**BP (P6_3/mmc): finding the strain along [1-100] under uniaxial stress for a given mean nearest-neighbour distance**

Which strain along [1-100] under uniaxial stress gives BP (P6_3/mmc) a mean nearest-neighbour distance of 1.8381 Å, within 0.0004 Å? Runs with LDA in GPAW 26.7.0 settle this. We may carry out runs at -1, -0.5, 0, +0.5 and +1 % and at no intermediate or additional settings.

At 0 % the result is 1.8373 Å. So far the result is too low, and stretching a crystal usually moves its atoms apart. This points to +1 %, where we obtain 1.8412 Å.

The target lies between the results at 0 % and +1 %, so we try +0.5 %, in between. It gives 1.8392 Å. The target of 1.8381 Å falls between the results for 0 % and +0.5 %, which are adjacent settings, yet neither result is within the tolerance. We therefore report the closest, 0 %, at 1.8373 Å. Linear interpolation between the two places the target at roughly +0.21 %.